# Searching crystals that contain tin for a target Debye temperature

One candidate at a time, PET-OMat-S calculations in UPET give the Debye temperature of 10 crystals that contain tin, until one reaches 344.0 K within 6.0 K.

The table below gives the known mean atomic mass of every candidate.

```
candidate              mean atomic mass (u)
Ni3Ag2Sn2 (C2/m)                         90
Ta2NiSnO8 (C2/m)                         56
Si3Ge2SnPb2C4 (P1)                       68
K2WSnO6 (P4/mmm)                         48
Ti2FeNiSn2 (P-4m2)                       75
AuPtSn2 (P-3m1)                         157
Ge2SnPbAs2P2 (Cm)                        85
Ge5Sn2Pb3 (I-4m2)                       122
InNiSn (half-Heusler)                    97
Al3Cu12Sn (P-6m2)                        60
```

Among crystals that contain tin, a higher mean atomic mass has mostly gone with a lower Debye temperature in earlier results, and the search uses this.

1. For InNiSn, calculated first, the result is 253.9 K.
2. Since the value falls short of the target, Ti2FeNiSn2 follows, with a lower mean atomic mass of 75 u. It yields 300.5 K.
3. Based on a straight line through the last two values, the target lies at a mean atomic mass of approximately 54 u. The closest candidate not yet calculated is Ta2NiSnO8, at 56 u, and its result is 352.2 K.
4. A straight line through the last two results puts the target at a mean atomic mass of about 59 u. Of the remaining candidates, Al3Cu12Sn comes nearest, with 60 u, and it gives 347.2 K.

With a value this close to the target of 344.0 K, this crystal is the answer, found after four runs.